Finding the strain along [001] under uniaxial stress at which LaYRu4Sb4 (C2/m) reaches a chosen mean nearest-neighbour distance

Calculations with MACE-MPA-0 in MACE 0.3.16 are used to find out which strain along [001] under uniaxial stress brings the mean nearest-neighbour distance of LaYRu4Sb4 (C2/m) to 2.7384 Å, to within 0.0004 Å. No settings other than -0.75, 0, +0.75 and +1.5 % can be used in the calculations.

The search starts at 0 %, where the result is 2.7327 Å.

Because stretching a crystal usually moves its atoms apart, and the value at this point is too low, it makes sense to move to +0.75 %. This run gave 2.7353 Å.

A straight line through the last two runs reaches the target at about +1.64 %. The nearest setting available is +1.5 %, which gives 2.7382 Å.

With this value inside the tolerance, the search is finished.